We screen 16 crystals of three elements for an effective hole mass of 3.7 mₑ, allowing 0.1 mₑ, with sequential PBEsol calculations in VASP. The following table collects the band gap of each candidate as obtained in earlier calculations.

| candidate | band gap (eV) |
|---|---|
| Sc6InN7 (C2/m) | 0.4 |
| Tl3SbS3 (R3m) | 1.1 |
| Zn3Se2S (Imm2) | 1.4 |
| HfPtSi (half-Heusler) | 1.3 |
| BeAgN (P2_1/c) | 1.1 |
| LiCrO2 (C2/m) | 1.2 |
| BaCaH4 (Pmn2_1) | 2.1 |
| CaGe2O5 (C2/c) | 2.7 |
| ZrHf3O8 (P2_1) | 3.8 |
| Ba5As3H (P6_3/mcm) | 0.4 |
| Ca3V2O8 (C2/m) | 3.4 |
| Zr3Ti2O10 (C2/m) | 2.3 |
| PbZrO3 (Amm2) | 2.6 |
| HfSn2O6 (P-3m1) | 1.5 |
| Mg3CdSe4 (Cm) | 1.9 |
| Mg3Ag2Te4 (P-43m) | 0.8 |

Among crystals of three elements, earlier results indicate that the band gap and the effective hole mass mostly rise together, with a larger band gap pointing to a larger effective hole mass. This guides the search.

The first candidate is HfSn2O6, whose effective hole mass comes out at 1.3 mₑ. The value falls short of the target. We therefore choose ZrHf3O8, whose band gap is larger at 3.8 eV, and obtain 3.7 mₑ. This crystal is therefore the one we look for, and the search ends.